**Finding the biaxial strain in the (111) plane that gives SiC (zinc blende) a chosen strain normal to the plane**

At which biaxial strain in the (111) plane does the strain normal to the plane of SiC (zinc blende) come to −0.303 %, within 0.040 %? The following runs with PBEsol in Quantum ESPRESSO 7.5 settle this. Only the settings -2, -1, +1 and +2 % can be used for runs.

We start at −1 % and obtain 0.222 %. The next run uses +1 %. It was chosen because the value so far is too high and because a crystal that is stretched in a plane usually gets thinner across it. The result is −0.213 %.

The last step went the right way but not far enough, so the next run is at +2 %, further on. It gives −0.416 %. The workflow stops here and reports that no setting reaches the target. The target of −0.303 % lies between the results of the adjacent settings +1 % and +2 %, and neither is within the tolerance. Of the two, +1 % is closer, giving −0.213 %. A linear estimate between them suggests about +1.4 %.